The task is to find, among 12 crystals that contain zirconium, a crystal whose minimum direct gap is 3.94 eV within 0.10 eV. Each candidate is calculated in turn with HSE06@PBE, using GPAW. It should be borne in mind that the atomic positions and cell shapes come from a prior relaxation with PBEsol. Each candidate's mean atomic mass is available in advance, and the values are set out below.

```
candidate           mean atomic mass (u)
ZrHfSi2O8 (I-4)                       38
NaLaZr2O6 (Pmm2)                      44
Sr2ZrO4 (I4/mmm)                      47
PbZrO3 (Amm2)                         69
Ba3Zr2HfO9 (Cmmm)                     61
ZrHfGe2O6 (P4/mmm)                    51
ZrHfPb2O6 (Pm)                        78
CaZrHfPbO6 (I-4)                      61
SrCaZr2O6 (P4/mmm)                    41
Zr3N2O3 (Cmc2_1)                      44
Zr3PbO4F6 (Fm-3m)                     47
ZrHfSiO6 (P2)                         44
```

Among crystals that contain zirconium, a higher mean atomic mass has mostly gone with a smaller minimum direct gap in earlier results, and this guides which candidate to try.

For the first candidate, Zr3PbO4F6, we obtain a minimum direct gap of 5.06 eV. Too high, so a higher mean atomic mass is wanted. We take Ba3Zr2HfO9 (61 u), which yields 5.37 eV. Against expectation, Ba3Zr2HfO9 moves us away from the target, so the mean atomic mass alone cannot guide the choice. We go on. Since the value is too high, we choose ZrHfPb2O6, with a higher mean atomic mass of 78 u, and obtain 3.94 eV. With this result we have found the crystal sought, and the search ends.